### Finding the strain along [100] under uniaxial stress at which AlGa2SbAs2 (Imm2) reaches a set minimum direct gap

The question is at which strain along [100] under uniaxial stress the minimum direct gap of AlGa2SbAs2 (Imm2) comes to 1.65 eV, within 0.01 eV. The runs use PBE0@PBE in GPAW 26.7.0. The crystal structures were relaxed beforehand with r2SCAN, a different method. Calculations can be done at 0, +0.75, +1.5 and +2.25 % and at no other setting.

Start at +0.75 %. The run gives 1.69 eV. Too high. With one run, the way to go is unclear. The second run, at +2.25 %, gives 1.60 eV. A linear estimate from the last two runs gives about +1.42 %. The run is made at +1.5 %, the nearest setting. Result: 1.65 eV. This matches 1.65 eV within the tolerance. The search stops after three runs.